### Biaxial strain in the (0001) plane and the volume per atom of TbTe (WC type)

The task is to find the biaxial strain in the (0001) plane that brings the volume per atom of TbTe (WC type) to 29.412 Å³. A deviation of up to 0.050 Å³ is accepted. We use PET-OMat-S in UPET. The available settings are -3, -2, -1 and 0 %. No others can be used.

The first run, at 0 %, gives 29.750 Å³.

The value so far is too high. It is known that stretching a crystal usually gives it more volume. The next run therefore used −2 % and gave 29.076 Å³.

The last two runs define a straight line. It meets the target near −1.0 %. The nearest setting we can use is −1 %, which gives 29.411 Å³.

The value falls within the tolerance. The search took three runs in all.